Biaxial strain in the (0001) plane required for a given mean nearest-neighbour distance of MgTe (wurtzite)

This memo describes a search for the biaxial strain in the (0001) plane at which MgTe (wurtzite) has a mean nearest-neighbour distance of 2.792 Å, with a tolerance of 0.001 Å. The calculations use PBEsol in SIESTA. Only the following settings can be evaluated: -1, 0, +1 and +2 %.

An initial run is made at 0 % and gives 2.804 Å.

The value so far is too high. Since stretching a crystal usually moves its atoms apart, the next run uses -1 %, which gives 2.792 Å. This is within the tolerance of the target, and the search ends.